**Crystals that contain fluorine: locating a crystal with a prescribed band gap**

From 12 crystals that contain fluorine, a crystal with a band gap of 5.5 eV, within 0.3 eV, was sought. Each candidate was calculated individually with TPSS in Quantum ESPRESSO 7.5. The geometries used here were taken from earlier relaxations with PBE.

The mean atomic mass was already known for every candidate and is listed below.

```
candidate	mean atomic mass (u)
NaF (rock salt)	20.99
BaBrF (P4/nmm)	78.74
Rb2CdHgF6 (Fm-3m)	59.79
MgZnF4 (Cmmm)	27.61
Ca2MgF6 (P-3m1)	24.27
ZrNbF6 (Fm-3m)	37.26
LiF (rock salt)	12.97
RbCdF3 (cubic perovskite)	50.97
Ba2MgF6 (P-3m1)	45.88
CaMgF4 (Cmmm)	23.40
AgF (rock salt)	63.43
CsCaF3 (cubic perovskite)	46.00
```

Among crystals that contain fluorine, earlier results showed that the band gap was mostly smaller where the mean atomic mass was higher, and candidates were chosen accordingly. A first calculation for BaBrF yielded a band gap of 5.0 eV. Since the value fell short of the target, the next candidate had a lower mean atomic mass. This was AgF (63.43 u), which gave 0.0 eV. The result of AgF did not follow the expected trend and moved away from the target. This indicated that the mean atomic mass did not account for everything, and the search proceeded. The next candidate, MgZnF4, was chosen for its lower mean atomic mass of 27.61 u, because the previous value was too low. It gave 5.3 eV. This value agreed with the target of 5.5 eV within the tolerance, and the crystal was taken as the one sought.